Out of 11 crystals of space group P2_1/m, the aim was to find one with a band gap of 3.771 eV, allowing 0.100 eV. Candidates were calculated one after another with r2SCAN+D3(BJ) in GPAW.

The mean atomic mass of each candidate was already known and was listed in the table below.

```
candidate,mean atomic mass (u)
Re2Te3Se,139.03
ZrSe3,82.03
ZnSeCl,59.93
ReMoS4,68.40
W2Te3Se,138.24
ZrTiSe2S2,60.19
SbAsO4,43.45
WMoSe3S,91.46
ZrS3,46.85
H6C6Br3N,20.74
PtWTe4,148.22
```

Earlier data on crystals of space group P2_1/m showed a higher mean atomic mass mostly paired with a smaller band gap. The next candidate was chosen with this in mind. The search started with ZrS3. Its band gap was 1.465 eV. The value lay below the target, so the search moved to a lower mean atomic mass. For H6C6Br3N, with 20.74 u, the calculation gave 3.741 eV. This crystal fell within the tolerance, so the search was complete after two runs.